## Tuning the volume per atom of TeSe2 (C2/m) by biaxial strain in the (100) plane

Target: a volume per atom of 30.35 Å³ for TeSe2 (C2/m), within 0.10 Å³. Calculations with r2SCAN+D3(BJ) in GPAW 26.7.0 search over biaxial strain in the (100) plane. Available settings for runs: -4.5, -3, -1.5 and 0 %, and none in between.

The first run, at -1.5 %, gives 31.13 Å³.

Because stretching a crystal usually gives it more volume, a value that is too high points to -3 %. That setting gives 30.39 Å³. This is within tolerance of the target, 30.35 Å³, and the search ends after two runs.